I search for the pressure that brings the mean nearest-neighbour distance of LiBr (rock salt) to 2.6262 Å ± 0.0100 Å, calculating with PBE in Quantum ESPRESSO. I can run calculations only at the following settings: 0, 5, 10 and 15 GPa.

Run one, at 0 GPa: 2.7551 Å.

The value so far is too high. Since pressure usually brings the atoms closer together, I moved to 5 GPa, which gives 2.6275 Å. It matches the target of 2.6262 Å within the tolerance. Search complete.